To find the pressure that gives Lu2Ge2O5 (P-3m1) a minimum direct gap of 1.00 eV within 0.03 eV, I ran PBE calculations in VASP 6.6.1. Settings other than 0, 3, 6, 9 and 12 GPa cannot be run.

The first run, at 0 GPa, gives 1.06 eV. With the first run at the limit of the range giving a value that was too high, every remaining setting lies on one side of it. Next in line was 6 GPa, which gave 0.82 eV. The target lies between the results at 0 GPa and 6 GPa, so the next run is at 3 GPa, between them. It gives 0.90 eV. Between the neighbouring settings 0 GPa and 3 GPa, the result crosses 1.00 eV, but neither one is within the tolerance. So no available setting meets the target. The closest result is 1.06 eV, from 0 GPa. Linear interpolation puts 1.00 eV at about 1.1 GPa.